### Finding the biaxial strain in the (0001) plane that gives LiNbO2 (P6_3/mmc) a chosen band gap

The task is to find the biaxial strain in the (0001) plane at which LiNbO2 (P6_3/mmc) has a band gap of 1.691 eV, within 0.006 eV, using PBE in VASP. The choice is limited to -1, -0.5, 0, +0.5 and +1 %, since runs are possible only there.

The first run, at +0.5 %, gives 1.600 eV. The value is too low. With one run the direction is unknown, so a second is made at +1 %, giving 1.570 eV.

By a straight line through the last two points the target lies at about -1.02 %. The run at -1 %, nearest to it, gives 1.695 eV. This is within the tolerance, so the search ends after three runs.